**Finding the strain along [0001] under uniaxial stress at which BN (wurtzite) has the desired volume per atom**

Calculations with PBEsol, run in Quantum ESPRESSO, are used to find the strain along [0001] under uniaxial stress that gives BN (wurtzite) a volume per atom of 5.90 Å³ within 0.01 Å³. Runs may be made at -1, 0, +1 and +2 %. No other settings are possible.

The search begins at −1 %, with a result of 5.83 Å³. As stretching a crystal usually gives it more volume, and the present result is too low, the setting 0 % lies on the appropriate side. Its run gives 5.88 Å³. The direction was correct but the distance insufficient, so +1 % is tried next. It yields 5.94 Å³. Since 0 % and +1 % are neighbours among the available settings and bracket the target of 5.90 Å³ without either meeting the tolerance, no suitable setting exists. The better of the pair is 0 %, which gives 5.88 Å³. A linear fit between the two results puts the crossing at about +0.3 %.